## Tuning the density of PtS (P4_2/mmc) through the biaxial strain in the (001) plane

The task is to find the biaxial strain in the (001) plane at which PtS (P4_2/mmc) has a density of 10.154 g/cm³. A deviation of 0.020 g/cm³ is allowed. Each run uses PBEsol in Quantum ESPRESSO. The calculations can be done only at -1.5, -0.75, 0, +0.75 and +1.5 %.

The first setting tried is 0 %. It yields 10.325 g/cm³. The result so far is too high. We know that stretching a crystal usually lowers its density. So the next run uses +1.5 %. It gives 10.150 g/cm³. The value lies within the tolerance. We stop after two runs.